Among 12 crystals of three elements, a crystal with a band gap of 2.1 eV, within 0.2 eV, is sought. Calculations with LDA in SIESTA are carried out for one candidate after another. Known values of the mean atomic mass for the candidates are given in the following table.

```
candidate,mean atomic mass (u)
SiGeO4 (Pmma),27
CsMn2P2 (I4/mmm),61
SnSiO4 (Cmmm),35
Si2N2O (Cmc2_1),20
ZnSnAs2 (R3m),83
MgCd2S3 (P3m1),58
HfSiS (P4/nmm),80
Si3GeO8 (P3m1),24
LiIn2Rh (Heusler),85
Ag4WO4 (I4/mmm),75
SiCO4 (P321),17
Zr2CN (R-3m),52
```

A trend known from earlier results for crystals of three elements was used: a higher mean atomic mass mostly goes with a smaller band gap.

1. First, HfSiS is calculated, giving a band gap of 0.0 eV.
2. The last value lies below the target. Moving to a lower mean atomic mass, MgCd2S3 (58 u) is calculated, and 1.6 eV is obtained.
3. A straight line through the last two results puts the target at a mean atomic mass of about 51 u. Of the remaining candidates, Zr2CN comes closest with 52 u, and it gives 0.0 eV.
4. Contrary to the rule of thumb, Zr2CN lies further from the target. The mean atomic mass alone therefore does not decide the result, and the search goes on. With the result too low, SiGeO4 is taken next, as its mean atomic mass of 27 u is lower. It gives 3.8 eV.
5. A straight line through the last two results puts the target at a mean atomic mass of about 38 u. Of the remaining candidates, SnSiO4 comes closest (35 u), and it gives 2.0 eV.

The target of 2.1 eV is matched within the tolerance by this crystal, and the search was closed after five runs.